We looked for the pressure that brings the change in volume per atom of Ti2TaVSi4 (Pmm2) to -6.3 % (tolerance 0.4 %), calculating with PET-MAD-S 1.6 in UPET. Calculations can only be run at the following settings: 4, 8, 12 and 16 GPa.

The first run, at 4 GPa, gives -2.8 %. Starting from an extreme setting gave a value above the target. That leaves only the settings on one side, and 8 GPa comes next, at -6.1 %. That falls within the tolerance, which ends the search after two runs.